## Search over share of Hg replaced by Zn for a target lattice parameter a in Hg3SeS2 (Cm)

At what share of Hg replaced by Zn does the lattice parameter a of Hg3SeS2 (Cm) come to 7.04 Å, within 0.03 Å? To answer this, we carried out PBEsol calculations with the unnamed plane-wave code. The setting can take only the values 0, 33.3, 50, 83.3 and 100 %, and no other values were available for the calculations.

We started at 83.3 %, which gives 6.77 Å. Because the value is too low and one run gives no direction, we made a second run at 50 %. This yields 6.97 Å.

Fitting a straight line to the last two points gives an estimate of about 38 %. The next run is at the nearest available setting, 33.3 %, and gives 7.06 Å. The result falls within the tolerance, which completes the search after three runs.